It is to be determined at which pressure the lattice parameter a of AlB2N3 (Amm2) reaches 6.1798 Å, within 0.0200 Å. This is answered by calculations with PBE+D3(BJ) in VASP 6.6.1. No setting other than 0, 1, 2, 3 and 4 GPa can be used in a run.

A first calculation at 3 GPa yields 6.2326 Å.

The value obtained so far is too high. Since pressure usually shortens the lattice parameters, the next run is made with 4 GPa, which gives 6.1332 Å. Neither 3 GPa nor 4 GPa gives a result within the tolerance, although the target of 6.1798 Å lies between their results and no setting exists between them. The nearest result is 6.1332 Å, obtained for 4 GPa. By straight-line interpolation, the target would be reached at about 3.5 GPa.